I looked for the pressure at which the band gap of NaMgAs (P4/nmm) comes to 1.89 eV, within 0.01 eV, using G0W0@LDA in ABINIT 10.8.3. The structures used here were relaxed beforehand with PBEsol. Settings other than 0, 0.5, 1 and 2 GPa cannot be run.

I started at 0 GPa, which gives 1.62 eV.

With the first run at the limit of the range giving a value that was too low, every remaining setting lies on one side of it. Next in line was 0.5 GPa, which gave 1.69 eV.

A linear estimate through the last two runs gives about 1.93 GPa. 2 GPa is the nearest setting there, with 1.89 eV.

That is close enough to 1.89 eV, so no further runs are needed.

Here are the runs, in the order in which they were made:

| pressure (GPa) | band gap (eV) |
|---|---|
| 0 | 1.62 |
| 0.5 | 1.69 |
| 2 | 1.89 |